The biaxial strain in the (001) plane at which ZnCd2S3 (I-4m2) reaches a given strain normal to the plane

The task is to find the biaxial strain in the (001) plane at which ZnCd2S3 (I-4m2) has a strain normal to the plane of 3.83 %, within 0.40 %. The runs use PBE in GPAW 26.7.0. Only the following settings are available: -3, -1.5, +1.5 and +3 %.

The first run is at +1.5 %. It gives −1.97 %. Because a crystal that is stretched in a plane usually gets thinner across it and the current value is too low, the next setting to try is −1.5 %. This yields 1.92 %.

The last two runs define a straight line. It hits the target near −3.0 %. The run at −3 %, the nearest setting, gives 3.79 %. The result is close enough to the target 3.83 %. No further run is needed.

The runs described so far are listed below in order.

| strain (%) | normal strain (%) |
|---|---|
| 1.5 | −1.97 |
| −1.5 | 1.92 |
| −3 | 3.79 |